For MgZnO2 (Pmc2_1), the strain along [100] under uniaxial stress is sought that gives a minimum optical phonon frequency of 101.75 cm⁻¹, with a tolerance of 0.60 cm⁻¹. All runs use rigid-ion Morse in LAMMPS. No setting other than -2, -1, 0, +1 and +2 % can be used in the runs.

At 0 % the first result is 96.36 cm⁻¹. With the result below the target and only one point available, a probe at −2 % follows and yields 90.30 cm⁻¹. Estimate (straight line through the last two runs): about +1.8 %. Next run at +2 %, nearest available. Result: 101.66 cm⁻¹. The result agrees with the target of 101.75 cm⁻¹ to within the tolerance, so the search is complete after three runs.